**Locating a wanted effective electron mass among crystals that contain nitrogen**

Calculations with PBEsol in VASP 6.6.1 are used to search 9 crystals that contain nitrogen for one whose effective electron mass comes to 0.140 mₑ, allowing a deviation of 0.020 mₑ, with one candidate calculated at a time.

For each of the candidates, the minimum direct gap is known from previous calculations, as summarised in the table that follows.

| candidate | structure | minimum direct gap (eV) |
|---|---|---|
| Na4BN2Cl | P4/mmm | 1.185 |
| SrLi4N2 | I4_1/amd | 1.236 |
| Si5SnN8 | Pm | 3.104 |
| AlIn2B3N6 | P31m | 1.964 |
| BeCuN | P2_1/c | 1.026 |
| Sc3In4BN8 | P3m1 | 0.453 |
| YScIn4N6 | Cm | 1.508 |
| Ge2SnN4 | Cc | 0.949 |
| Sc7GaN8 | Pmm2 | 2.309 |

Among crystals that contain nitrogen, a larger minimum direct gap has mostly gone together with a larger effective electron mass in earlier results, which provides a guide for the search.

For the first candidate, SrLi4N2, the result is 0.268 mₑ.

The result lies above the target, so the next candidate should have a smaller minimum direct gap. This is Ge2SnN4, whose minimum direct gap is 0.949 eV, and it yields 0.151 mₑ.

This is accordingly the crystal that the search set out to find.